## Searching films that contain arsenic for a given ionisation energy

For 15 films that contain arsenic I look for an ionisation energy of 5.319 eV, allowing 0.030 eV. The ionisation energy is calculated in VASP with PBE, one candidate after another.

Earlier calculations give the following values of band gap for the candidates.

| candidate | crystal structure | film | band gap (eV) |
|---|---|---|---|
| AlGaSbAs(11-20) | R3m | 6.4 Å | 0.18 |
| Al2Ga2AsP3(010) | Cm | 9.8 Å | 1.56 |
| In3SbAs2(100) | Imm2 | 4.5 Å | 1.30 |
| InAs(10-10) | – | 8 Å, As at the surface | 0.79 |
| Al2AsP(11-20) | R3m | 4.0 Å | 2.11 |
| Al4AsP3(010) | Cm | 7.9 Å | 1.35 |
| Ga2SbAs(11-20) | P3m1 | 6.3 Å | 0.53 |
| AlGa4As5(11-20) | R3m | 4.1 Å | 1.64 |
| Al3Ga2As5(100) | I-4m2 | 6.1 Å | 0.33 |
| Mg2AsI(11-20) | R3m | 6.7 Å | 1.36 |
| Ga5AsP4(010) | Cm | 5.9 Å | 0.47 |
| Ga6As5P(010) | Cm | 6.1 Å | 0.39 |
| GaIn2AsP2(100) | Imm2 | 6.2 Å | 0.64 |
| GaIn2SbAs2(010) | Imm2 | 19.6 Å | 0.22 |
| ZnGeAs2(110) | I-42d | 4.1 Å | 1.00 |

Among films that contain arsenic, a larger band gap has mostly gone with a higher ionisation energy in earlier results. I let this guide which candidate to try.

For Al3Ga2As5(100), the first candidate, the result is 5.215 eV. Too low. I therefore pick Ga2SbAs(11-20), whose band gap is larger at 0.53 eV, and obtain 5.000 eV. Contrary to the rule of thumb, Ga2SbAs(11-20) lands further from the target. The band gap evidently does not decide everything, and the search goes on. Since the result lies below the target, I choose a candidate with a larger band gap. It is In3SbAs2(100) (1.30 eV), and the result is 4.994 eV. This goes against the rule: In3SbAs2(100) lies further from the target than before. So band gap alone does not settle the matter, and I continue. Since the result lies below the target, I choose a candidate with a larger band gap. It is Al2AsP(11-20) (2.11 eV), and the result is 5.830 eV. Drawing a straight line through the two latest results, I expect the target at a band gap of roughly 1.61 eV. Among those left, AlGa4As5(11-20), at 1.64 eV, is nearest, and I obtain 5.297 eV. This crystal fits 5.319 eV, and it ends the search after five runs.